# Which of the crystals that contain tin has the wanted minimum direct gap

Search among 12 crystals that contain tin for a minimum direct gap of 1.04 eV, tolerance 0.09 eV. Each candidate run separately with rSCAN in VASP.

Known mean atomic mass for each candidate:

<table>
<tr><th>candidate</th><th>structure</th><th>mean atomic mass (u)</th></tr>
<tr><td>SnSe2</td><td>Fd-3m</td><td>92</td></tr>
<tr><td>SnO2</td><td>rutile</td><td>50</td></tr>
<tr><td>NaLaSn2O6</td><td>Fm-3m</td><td>50</td></tr>
<tr><td>CdSnP2</td><td>P-4m2</td><td>73</td></tr>
<tr><td>Ba2GeSnO6</td><td>P4/mmm</td><td>56</td></tr>
<tr><td>ZrSnPb2O6</td><td>Fm-3m</td><td>72</td></tr>
<tr><td>Mg2ZrSnO6</td><td>Fm-3m</td><td>35</td></tr>
<tr><td>BaSnCO</td><td>P3m1</td><td>71</td></tr>
<tr><td>SnO2</td><td>I4_1/amd</td><td>50</td></tr>
<tr><td>Si2GeSnO8</td><td>Pmmm</td><td>31</td></tr>
<tr><td>SnO2</td><td>Pbca</td><td>50</td></tr>
<tr><td>GeSn3O8</td><td>P2</td><td>46</td></tr>
</table>

We pick using a trend seen before in crystals that contain tin. Those with a higher mean atomic mass mostly have a smaller minimum direct gap. The trend is not assumed beyond crystals that contain tin. Run 1 is SnSe2. Its minimum direct gap comes out at 0.78 eV. This is below the target, so a crystal with a lower mean atomic mass is next: CdSnP2, with 73 u. It gives 0.30 eV. Result for CdSnP2 went the wrong way. Mean atomic mass alone does not decide it. Continuing. Under target, so lower mean atomic mass next. Candidate Ba2GeSnO6, mean atomic mass 56 u. Result: 1.08 eV. This crystal is the one we wanted. Search done after three runs.